### Which of the crystals that contain indium has the wanted density

Goal: a density of 8.0 g/cm³, within 0.3 g/cm³. Candidates: 14 crystals that contain indium. Method: PBE in VASP, one candidate per run.

Each candidate's mean atomic mass is known in advance. It is given below.

```
candidate	mean atomic mass (u)
In3AsP2 (C222_1)	80.22
Al4GaIn2P7 (Imm2)	44.58
ScZnInC2 (P-4m2)	49.84
InAuPtSn (F-43m)	156.40
In2Pt (antifluorite)	141.57
GaIn2BiO6 (R3)	60.43
In2CdGe2 (I4_1/amd)	97.46
Na5In3O4 (Pmm2)	43.62
Ga4In2AsN5 (Cm)	54.46
Al2InSb2As (P3m1)	81.20
GaInSbP (Pm)	84.32
In5Sb2As3 (Cm)	104.24
In3Ag3Sn2 (Pmm2)	113.19
In2Pb2O5 (Ima2)	80.45
```

The rule for crystals that contain indium is simple. A higher mean atomic mass mostly comes with a higher density. So mean atomic mass guides the search. Al4GaIn2P7 is calculated first. Its density is 3.3 g/cm³. The result is below the target. We pick a crystal with a higher mean atomic mass. This is In5Sb2As3, at 104.24 u. It gives 5.4 g/cm³. The value is too low. A higher mean atomic mass should help, so we try In2Pt (141.57 u). It gives 10.4 g/cm³. A linear estimate from the last two results gives a mean atomic mass of about 123.65 u. The closest remaining candidate is In3Ag3Sn2 (113.19 u). Its result is 7.8 g/cm³. This is the crystal we were looking for.